The question in this section is which of 11 films with (11-20) faces has an ionisation energy of 5.15 eV, to within 0.09 eV. The ionisation energy was calculated one candidate at a time with PW91 in SIESTA. Before these calculations, the structures were relaxed using a different method, PBE. The band gap of each candidate is already known from earlier calculations and is listed in the table below.

| candidate | crystal structure | film | band gap (eV) |
|---|---|---|---|
| Sc3Al2GaN6(11-20) | – | 9 Å, Ga at the surface | 0.973 |
| ZnSiN2(11-20) | R3m | 6.2 Å | 1.492 |
| AlInCdO4(11-20) | R3m | 8.4 Å | 1.119 |
| Al2PN(11-20) | P3m1 | 12.2 Å | 0.770 |
| Sc3AlN4(11-20) | R-3m | 7.8 Å | 0.242 |
| GaInN2(11-20) | R3m | 8.5 Å | 0.617 |
| Si2GeC(11-20) | R3m | 3.6 Å | 0.842 |
| ScAlN2(11-20) | – | 9 Å, Al at the surface | 0.952 |
| Cd5Te2Se2S(11-20) | R3m | 4.5 Å | 2.175 |
| ZnBeO2(11-20) | P3m1 | 4.5 Å | 2.782 |
| Al3GaInAs5(11-20) | R3m | 6.2 Å | 0.433 |

The choice of candidates was guided by earlier results for films with (11-20) faces, in which a larger band gap is mostly accompanied by a higher ionisation energy.

The first candidate is Cd5Te2Se2S(11-20), and its ionisation energy comes out as 5.74 eV. As this is too high, a crystal with a smaller band gap was needed, and ZnSiN2(11-20), at 1.492 eV, gives 5.56 eV. Since the result is too high, I moved to AlInCdO4(11-20), whose band gap is smaller at 1.119 eV, and this gives 5.82 eV. Contrary to the rule of thumb, AlInCdO4(11-20) is further from the target, so other factors besides the band gap must play a part. The search continues. Since the result is too high, I moved to Al3GaInAs5(11-20), whose band gap is smaller at 0.433 eV, and this gives 5.18 eV. As this falls within the tolerance, this crystal is the one sought, and no further crystals were examined.